### Target density of Hf3Ti5N8 (Pmmm): scan over strain along [100] under uniaxial stress

The aim was to find the strain along [100] under uniaxial stress at which the density of Hf3Ti5N8 (Pmmm) reached 8.950 g/cm³, within 0.010 g/cm³. This was answered with PET-OMAD-S calculations in UPET. No runs were possible between or beyond the listed settings, which were -0.8, 0, +0.8 and +1.6 %.

The search began at +1.6 %, which gave 8.933 g/cm³. The next setting, +0.8 %, was chosen on the side indicated by the fact that stretching a crystal usually lowers its density, as the value so far was too low. It gave 8.981 g/cm³. The search stopped here with no setting inside the tolerance. The target, 8.950 g/cm³, lay between the results of the adjacent settings +0.8 % and +1.6 %, and neither was within the tolerance. Of the two, +1.6 % was closer, with 8.933 g/cm³. A straight line between the results met the target at about +1.32 %.